Search over biaxial strain in the (110) plane for a chosen in-plane stress of Si2Sn (I-4m2)

Target for Si2Sn (I-4m2): an in-plane stress of −1.62 GPa, within 0.20 GPa. I vary the biaxial strain in the (110) plane and calculate each setting with LDA in CP2K. The settings available to me are -1.6, -0.8, +0.8 and +1.6 %, and no others.

Run 1, at −0.8 %, gives −1.08 GPa. The value so far is too high. Since more stretching needs more tensile stress, I moved to −1.6 %, which gives −2.23 GPa. I end the search without a match. −1.62 GPa lies between the results for −1.6 % and −0.8 %, which are neighbours, yet both miss by more than the tolerance. −0.8 % comes nearest with −1.08 GPa. Interpolating linearly between them, I would expect −1.62 GPa at about −1.18 %.